Which of 8 point defects in crystals that contain hydrogen has a defect formation energy of -3.78 eV, within 0.20 eV? We calculate the defect formation energy for one candidate at a time, with SevenNet-0+D3(BJ) in SevenNet 0.13.0. The table below shows the maximum shift of a host atom for each candidate, taken from earlier calculations.

| candidate | crystal structure | defect | max. shift of a host atom (Å) |
|---|---|---|---|
| KH | rock salt | H vacancy, cell of 31 atoms | 0.120 |
| LiHF2 | R-3m | H vacancy, −2% biaxial strain in the (0001) plane, cell of 31 atoms | 0.149 |
| ZnH2O2 | – | H vacancy, sheet, cell of 34 atoms | 0.127 |
| CaH2 | Pnma | F interstitial, cell of 25 atoms | 2.985 |
| H6C6Br3N | P2_1/m | H vacancy (site 3 of 5), cell of 31 atoms | 0.249 |
| AlHSe2 | Pnma | H vacancy, cell of 31 atoms | 0.127 |
| NaTeH6O6F | R3 | H interstitial, cell of 31 atoms | 0.658 |
| RbNaH2O2 | Pm | F interstitial, +1% biaxial strain in the (001) plane, cell of 37 atoms | 1.158 |

We draw on earlier results for point defects in crystals that contain hydrogen. In these, a larger maximum shift of a host atom mostly means a lower defect formation energy. That steers the choice.

We start with the H vacancy in H6C6Br3N. The result is 2.47 eV.

Above the target. Next comes the F interstitial in CaH2, with a larger maximum shift of a host atom of 2.985 Å. It gives -3.80 eV.

That matches the target of -3.78 eV, and we stop here after two runs.